The aim is to find the pressure at which the density of KLaS2 (R-3m) reaches 3.58 g/cm³, within 0.02 g/cm³. This is determined by calculations with PBEsol in VASP. The set of admissible settings is restricted to 0, 1.5, 3 and 4.5 GPa.

The search begins at 4.5 GPa, where the result is 3.91 g/cm³.
At this stage the result is too high. It is known that pressure raises the density. The search therefore moves to 3 GPa, where the calculated value is 3.81 g/cm³.
A straight line through the last two runs reaches the target at about -0.4 GPa. The nearest available setting is 0 GPa, which gives 3.57 g/cm³.
The deviation from 3.58 g/cm³ is within the tolerance. The search is therefore complete after three runs.